Search among crystals with the Heusler structure for a given minimum optical phonon frequency

One candidate at a time, the minimum optical phonon frequency of 9 crystals with the Heusler structure is calculated with PBEsol in VASP until one lies within 4.0 cm⁻¹ of 75.1 cm⁻¹.

Earlier calculations give the bulk modulus of each candidate, as listed below.

| candidate | bulk modulus (GPa) |
|---|---|
| AlGaRu2 | 226.13 |
| Mg2AuAs | 76.80 |
| TaGaRu2 | 265.76 |
| ZrGaNi2 | 170.64 |
| TiNbRu2 | 245.81 |
| YPd2Sn | 124.91 |
| Li2CdSi | 48.58 |
| Zr2ZnPd | 133.22 |
| Li2CdPb | 37.46 |

The choice draws on earlier results for crystals with the Heusler structure: those with a higher bulk modulus mostly show a higher minimum optical phonon frequency.

For AlGaRu2, the first candidate, the minimum optical phonon frequency comes out as 174.1 cm⁻¹. This is too high, so a crystal with a lower bulk modulus is next: Li2CdSi, with 48.58 GPa. It gives 126.4 cm⁻¹. With the result too high, Li2CdPb is chosen for its lower bulk modulus of 37.46 GPa. It yields 73.7 cm⁻¹. Its value matches the target of 75.1 cm⁻¹ within the tolerance, so the search ends here.